I looked for a crystal among 12 crystals that contain nickel whose volume per atom is 13.48 Å³ to within 0.40 Å³, computing one at a time with PBEsol in the unnamed plane-wave code.

The mean atomic mass is already known for each candidate:

| candidate | mean atomic mass (u) |
|---|---|
| MnFeCo4Ni2 (P3m1) | 58.0 |
| NiAu5Sn6 (R-3) | 146.3 |
| TiNiSi2Ge2 (C2) | 51.3 |
| Ni2Ru2SiGe (P4mm) | 70.0 |
| Ni3Ag3Sn2 (Pm) | 92.1 |
| NiAs (Cmc2_1) | 66.8 |
| CoNi3Pd4 (R3m) | 82.6 |
| Ni2CuAgSn4 (P2/m) | 95.5 |
| La2GaNiSb4 (P-4m2) | 111.7 |
| NiCuRu2 (P3m1) | 81.1 |
| Ni6PdPt (Pmm2) | 81.7 |
| CoNi2PtMo4 (P4/mmm) | 94.4 |

Going by past results for crystals that contain nickel, those with a higher mean atomic mass mostly show a larger volume per atom, and the candidate is chosen accordingly.

First candidate Ni2CuAgSn4, result 18.41 Å³. Above the target. A lower mean atomic mass is tried with NiAs (66.8 u), which gives 13.86 Å³. So this one matches 13.48 Å³, and the search ends here.